**How to find the biaxial strain in the (001) plane that gives Si2CN4 (Aea2) a wanted volume per atom**

Here we search for the biaxial strain in the (001) plane that gives Si2CN4 (Aea2) a volume per atom of 12.607 Å³, with a tolerance of 0.050 Å³, by running PET-MAD-S 1.6 calculations in UPET 0.3.1. Runs are available at -2.4, -1.2, 0, +1.2 and +2.4 % and at no other settings.

We start at 0 % and get 13.188 Å³. Our current value is too high. Because stretching a crystal usually gives it more volume, the next run uses -1.2 %, and the result is 12.906 Å³. From a linear estimate through the last two runs we get about -2.5 %, so we run at the nearest available setting, -2.4 %. It gives 12.593 Å³. That result is close enough to 12.607 Å³, and we can stop.

The table below lists every run described above, in the order in which it was made.

```
strain (%)  volume per atom (Å³)
0                         13.188
-1.2                      12.906
-2.4                      12.593
```